The aim was to find the strain along [0001] under uniaxial stress at which the minimum direct gap of Ti3GeO8 (P312) reached 3.54 eV, within 0.01 eV. Calculations with LDA in SIESTA 5.4.2 were used to answer this. Structural relaxation had been done earlier with PBEsol, and those structures were used as input. The set of settings at which runs could be made was restricted to -4.5, -3, -1.5 and 0 %.

Starting at 0 %, the calculated value was 3.49 eV. The first run sat at one end of the range of settings and fell short of the target. With settings left on one side only, -3 % was chosen next. It gave 3.57 eV. The last two runs, joined by a straight line, pointed to about -1.9 %. At -1.5 %, the closest available setting, the result was 3.54 eV. The tolerance was met at this point, and the search ended.

All runs were recorded in the following table in the sequence in which they were made.

```
strain (%)	minimum direct gap (eV)
0	3.49
-3	3.57
-1.5	3.54
```